# Screening crystals that contain platinum for a wanted value of degree of spin polarisation near the Fermi level

I search 10 crystals that contain platinum for a degree of spin polarisation near the Fermi level of 22 %, allowing 2 %. One candidate at a time, I compute the degree of spin polarisation near the Fermi level with RPBE in GPAW. Before these calculations, I relaxed the crystal structures with PBE.

The table lists the mean atomic mass, which I already have for all candidates.

| candidate | structure | mean atomic mass (u) |
|---|---|---|
| Fe5Ni3Pt2 | R-3m | 84.55 |
| Fe5Co3Pt2 | R-3m | 84.62 |
| CoCu2Pt | Cmmm | 95.28 |
| Fe4PdPt3 | Cmmm | 114.38 |
| MnFePt2 | I-4m2 | 125.24 |
| Fe2Co3Pt3 | P-4m2 | 109.22 |
| Fe2NiPt3 | P2/m | 125.94 |
| MnCoPd3Pt3 | P-4m2 | 127.30 |
| Fe4Co3Pt | P4/mmm | 74.41 |
| Fe2PtRu | P4/mmm | 101.96 |

Earlier results for crystals that contain platinum show that those with a higher mean atomic mass mostly have a lower degree of spin polarisation near the Fermi level. I use this to choose the next candidate.

For Fe2NiPt3, my first candidate, I obtain 57 %. Too high. I move to a higher mean atomic mass and choose MnCoPd3Pt3 (127.30 u), which gives 23 %. The result is within the tolerance, so this is the crystal I wanted.